Among 9 crystals that contain nitrogen, the aim is to find one whose Fermi velocity equals 2.986 ×10⁵ m/s to within 0.070 ×10⁵ m/s. Candidates are calculated one after another with r2SCAN+D3(BJ)-ATM in the unnamed plane-wave code. The following table reports the volume per atom of each candidate from earlier calculations.

\begin{tabular}{lrr}
\hline
candidate & structure & volume per atom (Å³) \\
\hline
ZrTaCN & P3m1 & 11.849 \\
TiN & rock salt & 9.411 \\
ZnSiN2 & P-6m2 & 11.418 \\
HfMoCN & P3m1 & 11.090 \\
TaNbN2 & P-6m2 & 10.566 \\
Ta2CN & P3m1 & 13.395 \\
HfWCN & P3m1 & 11.116 \\
ZnGeN2 & P-6m2 & 12.651 \\
HfTiCN & P3m1 & 11.299 \\
\hline
\end{tabular}

For crystals that contain nitrogen, earlier results indicate that the volume per atom and the Fermi velocity mostly move in opposite directions: a larger volume per atom tends to accompany a smaller value of Fermi velocity. The choice of candidates follows this. The first candidate is TaNbN2, with a Fermi velocity of 4.348 ×10⁵ m/s. To bring the value down, the next candidate is ZrTaCN, with a larger volume per atom of 11.849 Å³. Its result is 2.939 ×10⁵ m/s. With this result the search for a crystal matching 2.986 ×10⁵ m/s is complete.